This search looks for the pressure at which the volume per atom of PbSe (rock salt) equals 27.712 Å³ within 0.050 Å³. Each run is a PBEsol calculation in Quantum ESPRESSO 7.5. Calculations can be run at 0, 0.5, 1 and 1.5 GPa, but not at values in between or beyond these.

My first run is at 0 GPa and gives 28.326 Å³.
So far the result has been too high. Pressure lowers the volume per atom, which is why I chose 0.5 GPa for the next run. The result was 28.068 Å³.
A straight line through the last two runs reaches the target at about 1.19 GPa. The nearest available setting is 1 GPa, which gives 27.823 Å³.
Still short of the target, I go further in the same direction, to 1.5 GPa, which gives 27.587 Å³.
Neither 1 GPa nor 1.5 GPa is close enough, although the target of 27.712 Å³ lies between their results and no setting sits between them. The better of the two is 1 GPa at 27.823 Å³. Drawing a straight line between the two results, I estimate about 1.24 GPa.